Target: a mean nearest-neighbour distance of 2.6517 Å for In4SbAs2P (Pmm2), within 0.0020 Å. Setting varied: biaxial strain in the (001) plane. Each run is calculated with PET-OMat-S in UPET 0.3.1. Calculations can be performed at -2.4, -1.2, 0, +1.2 and +2.4 % only.

At 0 %, the first run yields 2.6577 Å.
The current value is too high. Since stretching a crystal usually moves its atoms apart, the next run uses −1.2 %, which gives 2.6483 Å.
Between −1.2 % and 0 % the result passes the target of 2.6517 Å, but both values stay outside the tolerance and no further setting is available. The best result is 2.6483 Å, at −1.2 %. A straight line through the two results reaches the target at about −0.8 %.